Calculations with the unnamed plane-wave code at the PBEsol level were used to find the share of Si replaced by Cd for which the density of states near the Fermi level of CoSi2 (fluorite) lies within 0.010 states/eV per atom of 0.474 states/eV per atom. I could run the calculations only at the following settings: 0, 6.25, 12.5 and 25 %.

I began at 25 %, which gave 0.587 states/eV per atom. At the extreme setting used first, the result came out too high. This left settings on one side only, and the following run, at 12.5 %, gave 0.469 states/eV per atom.

This is within the tolerance, so the search ended there after two runs. Between the runs, the value of 0.474 states/eV per atom would be met exactly at roughly 13.03 %.